Which of these 9 crystals that contain sulfur comes to a bulk modulus of 29.42 GPa, within 0.30 GPa? Each is calculated in turn with PET-OMat-S using UPET 0.3.1.

The candidates and their mean nearest-neighbour distances, as found in earlier calculations, are these:

| candidate | mean nearest-neighbour distance (Å) |
|---|---|
| ZnCd9Hg2S12 (Cm) | 2.5266 |
| ZrWSn2Se4S4 (C2/m) | 2.5526 |
| KSbSO2 (P4mm) | 2.2431 |
| Ge5Se3S2 (R-3m) | 2.7776 |
| Ni4GeS8 (F-43m) | 2.2873 |
| MgCdHg3S5 (Imm2) | 2.5509 |
| LiCrSeS (R3m) | 2.4982 |
| Zn4TeSe2S (Pm) | 2.4474 |
| WMoSO9 (P2/m) | 1.7785 |

Previous work on crystals that contain sulfur shows that their mean nearest-neighbour distances and bulk moduli mostly move in opposite directions, which guides the selection.

First comes Zn4TeSe2S, whose bulk modulus is 53.25 GPa. The last value is too high. A larger mean nearest-neighbour distance points to ZrWSn2Se4S4, at 2.5526 Å, which gives 29.55 GPa. Its value matches the target of 29.42 GPa within the tolerance, so this is the crystal the search looked for.